Search over strain along [001] under uniaxial stress for a target uniaxial stress of Si3Ge3N8 (C2)

The aim was to find the strain along [001] under uniaxial stress at which the uniaxial stress of Si3Ge3N8 (C2) reached -4.820 GPa, within 0.500 GPa. This was answered with LDA calculations in VASP. No runs were possible between or beyond the listed settings, which were -2.4, -1.2, +1.2 and +2.4 %.

A first run at +2.4 % gave 4.883 GPa.

The value so far was too high. Since more stretching needs more tensile stress, the next run used +1.2 %, which gave 2.464 GPa.

The last two runs, joined by a straight line, met the target near -2.4 %. The next run used -2.4 %, as near as was available, and gave -4.787 GPa.

The result fell within the tolerance, and no further runs were needed.